Which of the films that contain aluminium has the wanted maximum atomic spin moment

Search among 15 films that contain aluminium for a maximum atomic spin moment of 1.4 μB, tolerance 0.1 μB. Each candidate run separately with r2SCAN in the unnamed plane-wave code. Mean nearest-neighbour distance of the candidates, from earlier calculations:

| candidate | crystal structure | film | mean nearest-neighbour distance (Å) |
|---|---|---|---|
| AlGa2Fe4(001) | – | 10 Å, Ga at the surface | 2.4724 |
| Al2Fe3Co5(110) | – | 10 Å, Al at the surface | 2.4038 |
| Ti2Al3(111) | – | 12 Å, Ti at the surface | 2.7800 |
| Al5Fe3(110) | P4/mmm | 4.1 Å | 2.5185 |
| TiAlAg2(110) | P4/mmm | 6.3 Å | 2.7260 |
| Al3Fe4(001) | I4/mmm | 9.8 Å | 2.5063 |
| TaAlCo2(110) | Heusler | 8.3 Å | 2.4888 |
| Al5CoRu4(110) | P4/mmm | 6.3 Å | 2.5318 |
| AlFe4Si2(001) | – | 10 Å, Si at the surface | 2.4328 |
| Mn5Al3Co10Sn2(110) | – | 10 Å, Sn at the surface | 2.4224 |
| MnAlCo2(110) | – | 10 Å, Al at the surface | 2.4257 |
| AlIn2Fe4(001) | – | 10 Å, In at the surface | 2.5362 |
| MnAl2Ni(110) | P4/mmm | 7.9 Å | 2.4684 |
| Al4GaCo5(110) | P4/mmm | 4.0 Å | 2.4618 |
| Mn5Al3Co10Si2(110) | – | 10 Å, Si at the surface | 2.3829 |

For films that contain aluminium, a larger mean nearest-neighbour distance mostly goes with a smaller maximum atomic spin moment. That is from earlier results. We use it to pick the next candidate.

1. Started with Ti2Al3(111). Got 0.8 μB.
2. This is below the target, so a crystal with a smaller mean nearest-neighbour distance is next: AlIn2Fe4(001), with 2.5362 Å. It gives 2.7 μB.
3. From the last two results, a straight line points to a mean nearest-neighbour distance of about 2.7030 Å. Ran TiAlAg2(110) (2.7260 Å): 1.4 μB.

So this crystal meets the target of 1.4 μB. Search finished after three runs.